I wanted to know at which biaxial strain in the (010) plane the density of TiTaAl6 (Cmmm) would come to 5.5 g/cm³, within 0.1 g/cm³. This was worked out with r2SCAN calculations in VASP 6.6.1. The only settings at which runs could be carried out were -3, -1.5, 0, +1.5 and +3 %.

The search began at 0 %, with a result of 5.2 g/cm³. At this point the value was too low. From physics, stretching a crystal usually lowers its density. Following this, -3 % was run next and gave 5.5 g/cm³. The result was within the tolerance, and the search ended here after two runs.